Sought: a crystal, out of 9 crystals of space group I4_1/amd, whose maximum atomic spin moment is within 0.2 μB of 7.0 μB. Method: PBE+U. Program: VASP 6.6.1. One candidate per run. Earlier calculations give the following values of the volume per atom for the candidates.

| candidate | volume per atom (Å³) |
|---|---|
| Mn2Tc2O7 | 11.70 |
| EuAg2O2 | 17.28 |
| EuCo9Sn2 | 14.40 |
| Ni2PO5 | 10.84 |
| MnPd2O4 | 12.48 |
| GdMgP2 | 20.29 |
| EuCoRh8Si2 | 15.22 |
| LaVO4 | 15.62 |
| GdMgGe2 | 21.80 |

Among crystals of space group I4_1/amd, a larger volume per atom mostly goes with a larger maximum atomic spin moment, according to earlier results. The choice of the next candidate follows this trend. The search begins with Mn2Tc2O7, for which the calculated maximum atomic spin moment is 4.6 μB. The result is too low. EuCoRh8Si2, with a larger volume per atom of 15.22 Å³, follows and gives 6.6 μB. Linear estimate from the last two points: target at a volume per atom of about 15.92 Å³. Closest remaining candidate: LaVO4, at 15.62 Å³. Result: 0.0 μB. Contrary to the rule, LaVO4 lies further from the target than the previous candidate, so the volume per atom does not determine the result alone. Since the result falls short of the target, the search turns to GdMgGe2, whose volume per atom is larger, at 21.80 Å³. Its result is 6.9 μB. This is within the tolerance of the target, so this crystal is the one sought.